Our question: which of 10 crystals that contain zinc has a band gap of 2.803 eV, within 0.100 eV? We calculate the band gap for one candidate at a time, with rSCAN in VASP 6.6.1. Each candidate's mean atomic mass is known in advance. The table gives it:

| candidate | structure | mean atomic mass (u) |
|---|---|---|
| MgZnSe2 | P3m1 | 61.91 |
| ZnRe | CsCl type | 125.80 |
| ZnAl2O4 | spinel | 26.19 |
| MgZnSeS | P3m1 | 50.18 |
| ZnSe | NiAs type | 72.18 |
| ZnHgTeSe | R3m | 118.14 |
| ZnCdO2 | P4/mmm | 52.45 |
| Mg2Zn2SeS3 | Amm2 | 44.32 |
| MgZn3Se2S2 | P3m1 | 55.31 |
| YZn2Cu | Heusler | 70.80 |

Here a rule from crystals that contain zinc helps. As the mean atomic mass goes up, the band gap mostly goes down in these crystals. We choose accordingly. The first candidate is MgZn3Se2S2. Its band gap comes out at 2.105 eV. Since the value is too low, a crystal with a lower mean atomic mass is chosen next. This is Mg2Zn2SeS3, with 44.32 u, and it gives 2.750 eV. We have found the crystal we were looking for. The search is over.